Target mean nearest-neighbour distance for In2CdS4 (Ama2): search over share of In replaced by Ga

For In2CdS4 (Ama2), we look for the share of In replaced by Ga at which the mean nearest-neighbour distance equals 2.3378 Å to within 0.0070 Å. Each run uses r2SCAN in VASP 6.6.1. Only the settings 0, 25, 50, 75 and 100 % can be computed, and the search is restricted to them.

The search begins at 100 %, which gives 2.3015 Å. Run one was made at the edge of the available settings. Its value was too low, which leaves settings on one side only. Setting 75 % comes next and gives 2.3159 Å. The last step went the right way but not far enough, so we continue to 25 %. It gives 2.3971 Å. A straight line through the last two runs reaches the target at about 62 %. The nearest available setting is 50 %, which gives 2.3331 Å. That meets the target of 2.3378 Å within the tolerance. The search ends after four runs.